Which of 8 crystals of three elements has a mean nearest-neighbour distance of 2.353 Å, within 0.010 Å? The mean nearest-neighbour distance is calculated with LDA in GPAW 26.7.0 for one candidate at a time.

Already known for each candidate is the mean atomic mass, given in the following table.

```
candidate          mean atomic mass (u)
NbReS4 (P-6m2)                    67.89
Cu3Ag3Sn2 (Pm)                    93.96
Be2BiI (P3m1)                     88.48
SrCu2Se2 (I4/mmm)                 74.53
LuPO4 (I4_1/amd)                  44.99
ZrNi4Sn (F-43m)                   74.12
Li2LuCl5 (I4/m)                   45.76
SiGe2Sn (P-4m2)                   73.01
```

Earlier results for crystals of three elements show that those with a higher mean atomic mass mostly have a larger mean nearest-neighbour distance, which guides the choice among these candidates. For SiGe2Sn, the first candidate, the result is 2.463 Å. Next, because the value is too high, comes NbReS4, whose mean atomic mass of 67.89 u is lower. Its result is 2.401 Å. Since the result is too high, the next candidate has a lower mean atomic mass. This is Li2LuCl5, at 45.76 u, and it gives 2.359 Å. The crystal thus meets the target within the tolerance, and the search ended.